Among 11 crystals that contain cobalt, we seek one with a minimum optical phonon frequency of 179 cm⁻¹, allowing a deviation of 3 cm⁻¹. Each candidate is calculated separately with r2SCAN, using VASP 6.6.1.

For each candidate, the bulk modulus is already available from earlier calculations and is collected in the table that follows.

\begin{tabular}{lrr}
\hline
candidate & structure & bulk modulus (GPa) \\
\hline
TiCo2Sn & Heusler & 171.68 \\
CoSi & C2/m & 237.26 \\
CoNi & P4/mmm & 222.97 \\
CoPdO2 & R-3m & 230.71 \\
Al2Co & antifluorite & 126.94 \\
Co3NiSi4 & R3 & 239.04 \\
Co3PtSi4 & R3 & 236.52 \\
CoGe2 & fluorite & 138.24 \\
TaCo3 & Cu3Au type & 269.32 \\
MnCo2Ge & Heusler & 211.73 \\
TiInFeCo & F-43m & 186.66 \\
\hline
\end{tabular}

Among crystals that contain cobalt, earlier results indicate that a higher bulk modulus mostly goes with a lower minimum optical phonon frequency, so the search was steered by the bulk modulus of each candidate.

For Al2Co, the first crystal tried, the result is 281 cm⁻¹. That result is too high, so the next candidate is a crystal with a higher bulk modulus: CoSi, whose bulk modulus is 237.26 GPa. It gives 207 cm⁻¹. Being above the target, this calls for a higher bulk modulus. The next candidate is therefore TaCo3, whose bulk modulus of 269.32 GPa leads to 176 cm⁻¹. This crystal is the one that was looked for, and the search stopped here.